# Matching a target ionisation energy within a set of films that contain germanium

Here the aim was an ionisation energy of 4.56 eV, within 0.20 eV, among 12 films that contain germanium. Each candidate was calculated in turn at the HSE06@PBE level in GPAW. Structural relaxation had been carried out beforehand with PBEsol.

The band gap of each candidate, known from earlier calculations, is listed in the following table.

| candidate | crystal structure | film | band gap (eV) |
|---|---|---|---|
| Ge2SnC3(010) | Imm2 | 20.0 Å, H-capped | 2.381 |
| HfGeO4(100) | Cmmm | 9.8 Å | 2.421 |
| SiGe(001) | C2/c | 8.3 Å, H-capped | 2.069 |
| Ge4Te2SeS(010) | Cm | 4.0 Å | 1.103 |
| ZrGeO4(010) | Cmmm | 10.0 Å | 2.549 |
| GeSnO4(001) | P2_1/c | 9.8 Å | 2.289 |
| SiGeO4(010) | Pmn2_1 | 8.7 Å | 5.086 |
| Ge2SnTe2Se(11-20) | P3m1 | 4.2 Å | 0.926 |
| Li2ZnGeO4(010) | C2/m | 5.8 Å | 4.462 |
| CaLi2GeO4(100) | I-42m | 5.1 Å | 5.171 |
| CaGeN2(110) | I-42d | 7.7 Å | 3.154 |
| GeS(11-20) | R3m | 3.8 Å | 1.719 |

Earlier results for films that contain germanium show that those with a larger band gap mostly have a higher ionisation energy, and this trend guided the choice of candidates.

1. For GeS(11-20), the first candidate, the calculated ionisation energy is 5.36 eV.
2. With the value above the target, we turned to Ge4Te2SeS(010), whose band gap is smaller at 1.103 eV, giving 4.81 eV.
3. Next, Ge2SnTe2Se(11-20) was chosen for its smaller band gap of 0.926 eV, since the previous value was too high. It yields 4.70 eV.

No other candidates were needed, because this crystal meets the target of 4.56 eV within the tolerance.